The task is to find the strain along [11-20] under uniaxial stress at which Rh5B4 (P6_3/mmc) has a mean nearest-neighbour distance of 2.1124 Å, within 0.0004 Å. Each trial is a PET-OMAD-S calculation in UPET. It should be borne in mind that the computations are limited to -1.5, -1, -0.5 and 0 %.

Starting at 0 %, the result is 2.1132 Å. It is known that stretching a crystal usually moves its atoms apart. With the present result too high, that points us towards −0.5 %, and the calculation there gives 2.1113 Å. Between −0.5 % and 0 % there are no further settings, and although their results straddle 2.1124 Å, neither is close enough. We report 0 % as the closest, at 2.1132 Å. Drawing a straight line between the two results, the target would be met at about −0.21 %.